I search 12 crystals that contain germanium for a Fermi velocity of 3.1 ×10⁵ m/s, allowing 0.3 ×10⁵ m/s. One candidate at a time, I compute the Fermi velocity with SCAN in GPAW. I start from the mean nearest-neighbour distances found in earlier calculations, listed here for each candidate.

| candidate | structure | mean nearest-neighbour distance (Å) |
|---|---|---|
| CdAg2Ge | Heusler | 2.8769 |
| ZnAg2Ge | Heusler | 2.7895 |
| SiGe | I-4m2 | 2.5724 |
| LiAg2Ge | Heusler | 2.7385 |
| NbRuGe | P-6m2 | 2.5851 |
| CoNiSiGe | Pmm2 | 2.3434 |
| GeSn | P-3m1 | 2.6143 |
| TaRuGe | P-6m2 | 2.5800 |
| RuMoGe | P-6m2 | 2.5535 |
| SiGe | NiAs type | 2.6100 |
| VRuGe | P-6m2 | 2.5186 |
| TaGe | zinc blende | 2.5023 |

I choose using a trend from earlier results for crystals that contain germanium: where the mean nearest-neighbour distance is larger, the Fermi velocity is mostly higher as well.

My first choice is SiGe (I-4m2), which gives 13.9 ×10⁵ m/s.

The result is above the target. Next I try CoNiSiGe, whose mean nearest-neighbour distance is smaller (2.3434 Å), and obtain 3.2 ×10⁵ m/s.

Answer: CoNiSiGe. Its value of 3.2 ×10⁵ m/s meets the target after two runs.